### Mean nearest-neighbour distance of V2WO6 (P4_2/mnm) as a function of biaxial strain in the (001) plane

The target is a mean nearest-neighbour distance of 1.920 Å for V2WO6 (P4_2/mnm), within 0.001 Å. The setting to vary is the biaxial strain in the (001) plane. Each run uses HSE06 in the unnamed plane-wave code. The choice of setting is limited to -2.4, -1.6, -0.8 and 0 %.

We begin at 0 % and get 1.927 Å.

The result is too high. Recall that stretching a crystal usually moves its atoms apart. We therefore try -1.6 % and get 1.914 Å.

A straight line through the last two runs reaches the target at about -0.86 %. The nearest available setting is -0.8 %. It gives 1.920 Å.

This is within the tolerance. The search ends.